Task: set the share of Zn replaced by Ag so that the volume per atom of Nb4Zn3Al6Si3 (Pmm2) is 16.258 Å³, within 0.040 Å³. Method: PET-OMat-S. Program: UPET 0.3.1. Runs are possible only at 0, 33.3, 66.7 and 100 %.

The search starts at 33.3 %. The result is 15.761 Å³. The value so far is too low. A second run follows at 66.7 %, to see which way to go. Result: 15.966 Å³. The direction was right. The next run is at 100 %, further along. Result: 16.263 Å³. This is within the tolerance. The search ends. Interpolating between runs, the setting for exactly 16.258 Å³ is about 99.4 %.